Calculations with PBE in Quantum ESPRESSO are used to find the pressure at which the lattice parameter a of SrTiO3 (cubic perovskite) is 3.86 Å, within 0.01 Å. The set of settings at which runs are possible is limited to 0, 4, 8, 12 and 16 GPa.

Starting at 8 GPa, the calculation returns 3.88 Å.

The current value is too high. It is known that pressure usually shortens the lattice parameters. The search therefore moves to 12 GPa, which yields 3.86 Å. With this result inside the tolerance, the search ends.